We want to know at what biaxial strain in the (0001) plane the density of SiO2 (P3_221) comes to 2.585 g/cm³, give or take 0.007 g/cm³. To find out, we run Vashishta in LAMMPS. The available settings are -2, -1, 0, +1 and +2 %. Nothing in between can be computed.

Starting at -2 %, we obtain 2.720 g/cm³. We know that stretching a crystal usually lowers its density. With the current value too high, that points towards 0 %, and the run there gives 2.643 g/cm³. Still short of the target, though moving the right way. At +1 %, further along, the result is 2.606 g/cm³. A linear estimate from the last two runs points to about +1.6 %. We take +2 %, the closest available setting, and get 2.570 g/cm³. Here the search runs out of settings. 2.585 g/cm³ lies between what +1 % and +2 % give, but both results are outside the tolerance. The nearer one comes from +2 %, with 2.570 g/cm³. A straight line between the two results suggests about +1.6 % as the setting that would reach the target.

All runs from this page are collected below, in the order in which they were done.

| strain (%) | density (g/cm³) |
|---|---|
| -2 | 2.720 |
| 0 | 2.643 |
| 1 | 2.606 |
| 2 | 2.570 |